The question is at which pressure the mean nearest-neighbour distance of BaLiLaTeO6 (F-43m) reaches 2.1015 Å, within 0.0030 Å. It is answered by PBEsol calculations in the unnamed code. The runs are restricted to 0, 4, 8 and 16 GPa.

A first run at 0 GPa gives 2.1145 Å. Because pressure usually brings the atoms closer together, a value that is too high indicates on which side the next setting should lie. The setting 8 GPa was taken and yielded 2.0863 Å. The linear estimate from the last two runs is about 3.7 GPa. At 4 GPa, the closest setting available, 2.0995 Å is obtained. With this, the target of 2.1015 Å is met within the tolerance, and the search is ended.